The question is which biaxial strain in the (0001) plane brings the volume per atom of VGe2Sb (R3m) to 19.19 Å³, within 0.02 Å³. Calculations with PET-OMAD-S in UPET 0.3.1 answer it. The set of possible settings is limited to -1.6, -0.8, 0, +0.8 and +1.6 %.

First setting: 0 %. Result: 19.06 Å³. The value so far is too low. It is known that stretching a crystal usually gives it more volume. This points to +0.8 %. The run there gave 19.19 Å³. This matches the target within the tolerance. The search ends here.